This search looks for the thickness of a film with (11-20) faces that brings the electron affinity of GaBN2 (P3m1) to 3.006 eV within 0.030 eV, using VASP with r2SCAN. Calculations are possible at 4.3, 5.7, 7.2 and 8.6 Å, and at no other settings.

We start at 4.3 Å and get 3.506 eV. With the first run at the end of the range already too high, every remaining candidate lies on one side. The workflow picks 7.2 Å and obtains 3.006 eV. This meets the target within the tolerance. The search took two runs in total.